The aim is to find, among 11 crystals of two elements, one with a minimum direct gap of 1.51 eV, within a tolerance of 0.20 eV. The calculations use PBE in Quantum ESPRESSO 7.5 and are done one candidate at a time. The crystal structures were relaxed beforehand with a different method, LDA. Each candidate's mean atomic mass is known in advance and appears in the table below.

```
candidate  structure  mean atomic mass (u)
SnO2          P3_221                    50
ZrO2        P4_2/nmc                    41
MgO        rock salt                    20
Ta2O5           Cmmm                    63
La2O3          P-3m1                    65
SiO2          P3_221                    20
GeO2          P3_221                    35
GaN         wurtzite                    42
BN          wurtzite                    12
P3N5            Imm2                    20
ScN         P6_3/mmc                    29
```

We rely on a trend seen in earlier results for crystals of two elements. Those with a higher mean atomic mass mostly have a smaller minimum direct gap.

Starting with MgO, we obtain 5.13 eV. The value is too high, which points to a higher mean atomic mass. The next choice, SnO2 at 50 u, yields 1.61 eV. That matches the target of 1.51 eV, so this crystal is the one sought.